### Searching among crystals of space group P-6m2 for a prescribed Fermi velocity

Among 10 crystals of space group P-6m2, we seek one whose Fermi velocity is 8.8 ×10⁵ m/s within 0.2 ×10⁵ m/s, calculating candidates one by one with PBE in FLEUR MaX-R8.1. Structural relaxation had been carried out in advance with LDA. For each candidate, the mean atomic mass is available beforehand, as shown below.

\begin{tabular}{lr}
\hline
candidate & mean atomic mass (u) \\
\hline
SnPbSb2 & 142.36 \\
Au3Sn & 177.41 \\
Pd3Sn & 109.49 \\
VBC & 24.59 \\
AgAu2Sn & 155.13 \\
ZrTiN2 & 41.78 \\
MnFe3 & 55.62 \\
SnPbBi2 & 185.97 \\
TaNbC2 & 74.47 \\
Ag3Bi & 133.15 \\
\hline
\end{tabular}

Which candidate to try is decided with reference to crystals of space group P-6m2, for which earlier work shows that a higher mean atomic mass is mostly accompanied by a higher Fermi velocity.

1. The calculation for ZrTiN2, the first candidate, yields 5.4 ×10⁵ m/s.
2. Being too low, the result points towards a higher mean atomic mass. The choice falls on Ag3Bi (133.15 u), which gives 8.9 ×10⁵ m/s.

The result agrees with the target of 8.8 ×10⁵ m/s to within the tolerance, so this crystal is the one required.